# Candidates among crystals of four elements for a required bulk modulus

Among 12 crystals of four elements, a crystal with a bulk modulus of 46.59 GPa (tolerance 9.00 GPa) is sought. Candidates are calculated one after the other with PET-MAD-S 1.6 using UPET.

Earlier calculations have given the mean nearest-neighbour distance for every candidate. These values are collected below.

\begin{tabular}{lrr}
\hline
candidate & structure & mean nearest-neighbour distance (Å) \\
\hline
Cs2CdHgF6 & Fm-3m & 2.4278 \\
WMoAsP3 & Cm & 2.3198 \\
MgHg5Se3S3 & P3m1 & 2.5816 \\
Al4GaP4N & Imm2 & 2.1899 \\
Mg3Zn3SeS5 & P3m1 & 2.3906 \\
GaBAsP & Pmm2 & 2.1477 \\
Ba2BrClF2 & P2\_1/m & 2.8683 \\
Sc3AlInN5 & R3m & 2.2006 \\
LaPdRuSn2 & I-4m2 & 2.7972 \\
HfTaW2N4 & Cm & 2.1824 \\
Zr2Mo2C3N & R-3m & 2.2157 \\
Y2GaInN4 & P4/mmm & 2.2593 \\
\hline
\end{tabular}

For crystals of four elements, a lower bulk modulus has mostly been found together with a larger mean nearest-neighbour distance in earlier results, and candidates are chosen on this basis.

1. Starting with WMoAsP3, the result is 155.39 GPa.
2. Since the result is too high, a larger mean nearest-neighbour distance is required. The candidate MgHg5Se3S3 (2.5816 Å) gives 50.28 GPa.

The target, 46.59 GPa, is met by this crystal, which is therefore the one sought.